Target: a density of 3.36 g/cm³ for Ca2Li2SbAs (Pmm2), within 0.01 g/cm³. The strain along [100] under uniaxial stress is varied. Runs use PET-MAD-S 1.6 in UPET. Runs are available only at -2.4, -1.2, 0, +1.2 and +2.4 %.

The first run is at 0 %. It gives 3.43 g/cm³. So far the value is too high. The search moves to +1.2 % because stretching a crystal usually lowers its density. Result: 3.40 g/cm³. A straight line through the two latest runs meets the target at about +2.8 %. At +2.4 %, the nearest setting, the run gives 3.36 g/cm³. That is close enough to 3.36 g/cm³. Search done after three runs.